Using SevenNet 0.13.0 with SevenNet-0+D3(BJ), we search for the share of Bi replaced by As at which Bi3SbTe3Se3 (single layer) has a mean nearest-neighbour distance of 2.86 Å, to within 0.02 Å. Runs can be done at 0, 33.3, 66.7 and 100 %, but not at any setting in between or beyond.

At 66.7 %, the first result is 2.72 Å. The value is below the target, but one run alone cannot tell us which way to move. A second run at 33.3 % gives 2.81 Å. A linear estimate from the last two runs points to about 15 %. We use 0 %, the nearest setting we can run, and obtain 2.93 Å. The target of 2.86 Å sits between the results of two neighbouring settings, 0 % and 33.3 %, but neither result is close enough. 33.3 % is the nearer of the two, with 2.81 Å. Joining the two results with a straight line gives an estimate of about 19 %.